Biaxial strain in the (001) plane required for a target volume per atom in Zr2HfGeO8 (I-4)

Question: at which biaxial strain in the (001) plane does the volume per atom of Zr2HfGeO8 (I-4) reach 11.140 Å³, within 0.010 Å³? The answer is obtained from MACE-MPA-0 calculations in MACE 0.3.16. Calculations are available only at -1, -0.5, 0, +0.5 and +1 %.

The first run, at 0 %, gives 11.275 Å³. The result is too high. The next setting, -0.5 %, was taken on the side indicated by the fact that stretching a crystal usually gives it more volume. It gave 11.206 Å³. A straight line through the last two results puts the target near -0.98 %. At -1 %, the nearest setting available, the value is 11.138 Å³. This is within the tolerance of the target, and the search ends.